Finding the right band gap among crystals of space group Pm-3m that contain chlorine

To find which of 8 crystals of space group Pm-3m that contain chlorine has a band gap of 3.449 eV within 0.200 eV, we run PBE0@PBE calculations in GPAW, one candidate at a time. The structures used here come from a prior relaxation with PBEsol. For guidance, the table below gives the known mean atomic mass of every candidate.

| candidate | mean atomic mass (u) |
|---|---|
| RbK3Cl4 | 43 |
| RbAg3Cl4 | 69 |
| Li4BrCl3 | 27 |
| K4ICl3 | 49 |
| Li4Br3Cl | 38 |
| Ca3AsCl3 | 43 |
| Rb3KCl4 | 55 |
| Rb3AgCl4 | 63 |

For crystals of space group Pm-3m that contain chlorine, a higher mean atomic mass has mostly gone along with a smaller band gap in earlier results. That trend guides which candidate to try.

We begin with K4ICl3, whose band gap comes out as 6.499 eV.

Too high, so a higher mean atomic mass is called for. The next choice is RbAg3Cl4, at 69 u, and it yields 3.338 eV.

This is the crystal we were looking for, so the search stops here.